**Choosing pressure to set the lattice parameter a of Si3N4 (P6_3/m)**

I search for the pressure that brings the lattice parameter a of Si3N4 (P6_3/m) to 7.608 Å ± 0.007 Å, calculating with r2SCAN in VASP. Available settings: 0, 5, 10 and 15 GPa. Calculations at other settings are not possible.

My first run is at 10 GPa. It gives 7.509 Å. So far the result is too low. Because pressure usually shortens the lattice parameters, the next run used 0 GPa. It gives 7.604 Å. The value is close enough to 7.608 Å, so I end the search after two runs.